For HfGeO4 (I4_1/a), the mean nearest-neighbour distance is to be brought to 1.8412 Å, within 0.0005 Å, by choice of strain along [100] under uniaxial stress. Each run is a calculation with PBEsol in the unnamed code. The set of settings for which results can be obtained is limited to -1.2, 0, +1.2 and +2.4 %.

The first run, at -1.2 %, gives 1.8341 Å. The last result is too low, and stretching a crystal usually moves its atoms apart. Accordingly, +1.2 % is tried next. It yields 1.8413 Å.

The deviation from the target 1.8412 Å is within the tolerance. The search ends here. The interpolated setting for exactly 1.8412 Å is about +1.17 %.